Which of 9 crystals of space group Pnnm has a density of 6.91 g/cm³ within 0.20 g/cm³? To answer this, candidates were calculated one after another using LDA as implemented in VASP.

The following table gives the known mean atomic mass for every candidate.

| candidate | mean atomic mass (u) |
|---|---|
| RuP2 | 54.3 |
| Pd2B | 74.5 |
| CO2 | 14.7 |
| Al2O3 | 20.4 |
| RuSb2 | 114.9 |
| FeB4 | 19.8 |
| FeP2 | 39.3 |
| RuAs2 | 83.6 |
| FeS2 | 40.0 |

For crystals of space group Pnnm, earlier calculations indicate that the density is mostly higher where the mean atomic mass is higher. This relation informed the order in which candidates were examined. For Al2O3, taken first, the result is 2.57 g/cm³. This is too low, so a crystal with a higher mean atomic mass was chosen next: Pd2B, with a mean atomic mass of 74.5 u. It gives 10.20 g/cm³. A straight line through the last two results puts the target at a mean atomic mass of about 51.2 u. Of the remaining candidates, RuP2 comes closest (54.3 u), and it gives 6.40 g/cm³. Although the rule guiding the search, combined with the results of three runs, indicates that the desired crystal should have a mean atomic mass of between 54.3 u and 74.5 u, none of the candidates still to be tried lies in that range, and the search therefore ends here. The value closest to the target of 6.91 g/cm³ was 6.40 g/cm³, for RuP2.